Question: which of 11 crystals that contain oxygen has an effective electron mass of 0.554 mₑ, within 0.010 mₑ? The effective electron mass is calculated with MVS in VASP 6.6.1, one candidate at a time. Relaxation of the structures was done earlier with r2SCAN, not with the method used here. From earlier calculations, the candidates have the following band gaps:

| candidate | structure | band gap (eV) |
|---|---|---|
| SrCaO2 | P-3m1 | 3.929 |
| CaAlNO | Pmc2_1 | 2.610 |
| SiSn3O8 | P-4m2 | 3.317 |
| AlInO3 | R3c | 3.553 |
| MgCdO2 | I-42d | 1.935 |
| SrCaO2 | R-3m | 4.036 |
| Sr3PbO4 | Pm-3m | 1.612 |
| AlCdNO | Pmc2_1 | 1.427 |
| SrO | rock salt | 3.908 |
| CaO | rock salt | 4.375 |
| Si3SnO8 | P-4m2 | 4.836 |

Earlier results for crystals that contain oxygen show that a larger band gap mostly goes with a larger effective electron mass, which guides the choice.

The first candidate, Si3SnO8, gives 0.777 mₑ.

This is too high. The next candidate should have a smaller band gap. SiSn3O8, at 3.317 eV, gives 0.411 mₑ.

A straight line through the last two results puts the target at a band gap of about 3.910 eV. Of those left, SrO comes nearest (3.908 eV) and gives 0.510 mₑ.

A straight line through the two latest results reaches the target at a band gap of about 4.171 eV. Next is SrCaO2 (R-3m), the closest left at 4.036 eV, giving 0.532 mₑ.

To go up, the next choice is CaO, whose band gap of 4.375 eV is larger. It gives 0.559 mₑ.

This crystal fits the target, so the search stops here.